We search 15 crystals of two elements for a heat capacity at 300 K of 22.66 J/(K·mol of atoms) within 0.20 J/(K·mol of atoms). The heat capacity at 300 K of each candidate is calculated separately with PBEsol in Quantum ESPRESSO.

For each candidate, the mean nearest-neighbour distance has been calculated before. These values are summarised in the table that follows.

| candidate | structure | mean nearest-neighbour distance (Å) |
|---|---|---|
| Pd2Si | antifluorite | 2.450 |
| TaN | NiAs type | 2.220 |
| LiPd | WC type | 2.602 |
| BaSr | CsCl type | 4.147 |
| TiIr3 | Cu3Au type | 2.710 |
| SiSe2 | P4_12_12 | 2.275 |
| InF3 | R-3c | 2.073 |
| Al2O3 | Cmc2_1 | 1.732 |
| HfO2 | P2_1/c | 2.073 |
| Al3Pt | Pm-3n | 2.541 |
| Ga2Pd | antifluorite | 2.553 |
| AlAs | wurtzite | 2.457 |
| Na2Se | antifluorite | 2.936 |
| YC2 | I4/mmm | 1.676 |
| YSe | rock salt | 2.844 |

Among crystals of two elements, a larger mean nearest-neighbour distance mostly goes with a higher heat capacity at 300 K. This is known from earlier results. We use it to choose the next candidate. The search starts with BaSr, which gives 26.23 J/(K·mol of atoms). The value lies above the target. The next choice is Na2Se, with a smaller mean nearest-neighbour distance of 2.936 Å. It gives 24.72 J/(K·mol of atoms). The result is above the target. A smaller mean nearest-neighbour distance is chosen next: Al3Pt, with 2.541 Å, which gives 24.38 J/(K·mol of atoms). Since the value is too high, TaN is taken next for its smaller mean nearest-neighbour distance of 2.220 Å. The result is 18.98 J/(K·mol of atoms). A linear estimate gives a mean nearest-neighbour distance of about 2.439 Å. Among the remaining candidates, Pd2Si comes closest at 2.450 Å. It gives 23.48 J/(K·mol of atoms). Too high a result calls for a smaller mean nearest-neighbour distance. The candidate SiSe2, at 2.275 Å, gives 22.60 J/(K·mol of atoms). This crystal is the one that was sought. Its value matches the target of 22.66 J/(K·mol of atoms) within the tolerance.